Let's find, for VSi2 (P6_422), the biaxial strain in the (10-10) plane at which the density is 5.22 g/cm³, allowing 0.02 g/cm³ either way. The calculations are done with LDA in the unnamed code. Our options for the calculation are -4.5, -3, -1.5 and 0 %. Any answer has to be one of these.

Our first run is at −3 %, and it returns 5.11 g/cm³. So far the result is too low. We know that stretching a crystal usually lowers its density. That points us to −4.5 %, which comes out at 5.22 g/cm³. Here the result is inside the tolerance, and the search is done after two runs.